Among 13 films that contain magnesium, one with an ionisation energy within 0.06 eV of 5.86 eV is sought. Calculations with LDA in CP2K are run for one candidate at a time. The geometries come from an earlier relaxation with PBE.

Listed below is the band gap of the candidates, as found in earlier calculations.

```
candidate             crystal structure                     film  band gap (eV)
Mg5ZnO6(100)                       C2/m                    6.4 Å          2.850
La2MgTiO6(010)                   P2_1/c                   11.3 Å          2.891
MgZn2O3(010)                          –  15 Å, Zn at the surface          1.441
MgSnN2(11-20)                     P-6m2                    3.7 Å          0.285
MgSiO3(001)                        C2/m                   22.2 Å          2.429
MgZnF4(100)                     P-42_1m                    7.1 Å          4.346
MgZnO2(11-20)                       R3m                    9.8 Å          1.693
Mg2Zn3SnSe3S3(10-10)               P31m                   12.1 Å          1.407
MgZn3SeS3(11-20)                    R3m                    3.9 Å          2.919
MgGeN2(010)                      Pna2_1                   13.3 Å          2.050
MgZnSe2(11-20)                      R3m                    4.1 Å          2.657
K2MgMnF6(110)                      C2/m                    9.3 Å          2.193
MgZnTe2(110)                     Pmc2_1                    3.9 Å          2.422
```

For films that contain magnesium, earlier results suggest that the ionisation energy is mostly higher where the band gap is larger. Candidates are chosen with this in mind. Starting with MgZn3SeS3(11-20), the calculation gives 6.34 eV. The result exceeds the target. Moving to a smaller band gap, the next candidate is MgSiO3(001) (2.429 eV), which gives 6.40 eV. The result for MgSiO3(001) moved away from the target, against the rule of thumb, so band gap is not all that counts. The search goes on. With the result too high, K2MgMnF6(110) follows, having a smaller band gap of 2.193 eV. It gives 4.03 eV. The result falls short of the target. Moving to a larger band gap, the next candidate is MgZnTe2(110) (2.422 eV), which gives 5.85 eV. The search ends here, since this crystal meets the target of 5.86 eV.